For SiGe7 (P-43m), I determine with PBEsol calculations in GPAW 26.7.0 the biaxial strain in the (111) plane at which the density comes to 4.899 g/cm³ within 0.010 g/cm³. I could only run calculations at -1.6, -0.8, 0, +0.8 and +1.6 %, so the answer is restricted to these settings.

My first run, at 0 %, gives 4.935 g/cm³. At this point my result was too high. It is known that stretching a crystal usually lowers its density, so the next setting I chose was +1.6 %, and it yielded 4.816 g/cm³.

Drawing a straight line through the two most recent results, I place the target at about +0.48 %. The calculation at +0.8 %, the closest setting available, yields 4.872 g/cm³. Neither 0 % nor +0.8 % reaches 4.899 g/cm³ within the tolerance, although these neighbouring settings enclose it. I therefore report +0.8 %, whose result of 4.872 g/cm³ is the closest. From a linear interpolation between the two results, the target would be met at about +0.46 %.